For 11 crystals of three elements, the aim was to find one with a transverse speed of sound of 2.405 km/s, within 0.100 km/s. The transverse speed of sound was obtained one candidate at a time, with PBE+D3 in CP2K.

The table below gives the volume per atom for each candidate, as obtained in earlier calculations.

\begin{tabular}{lrr}
\hline
candidate & structure & volume per atom (Å³) \\
\hline
Al2SbAs & P-4m2 & 26.403 \\
Hg3SeS2 & C2 & 24.834 \\
MgCdO2 & P4/mmm & 11.975 \\
SiSnC2 & R3m & 13.892 \\
Ca4BiAs & I4mm & 30.033 \\
AlBAs2 & P-4m2 & 18.277 \\
B4SbAs3 & P-43m & 14.869 \\
Cd3HgTe4 & P-43m & 35.285 \\
Al4SbAs3 & Amm2 & 24.829 \\
GaInS3 & R3c & 20.396 \\
GeSn2Sb & Cm & 26.405 \\
\hline
\end{tabular}

Among crystals of three elements, earlier results indicate that the transverse speed of sound is mostly lower where the volume per atom is larger. This served as a guide in the search.

The search was started with AlBAs2, which gave 3.857 km/s. The result exceeded the target, and Ca4BiAs, whose volume per atom was 30.033 Å³, was chosen for its larger volume per atom. It gave 2.596 km/s. To bring the result down, Cd3HgTe4 was taken next, as its volume per atom of 35.285 Å³ is larger. It gave 1.411 km/s. No crystal meeting the criteria was identified in three runs. A volume per atom in the range 30.033 Å³ to 35.285 Å³ is indicated by the results and by the rule used for the search, but no candidate that has not yet been tried lies in that range. The best result, 2.596 km/s, was obtained for Ca4BiAs.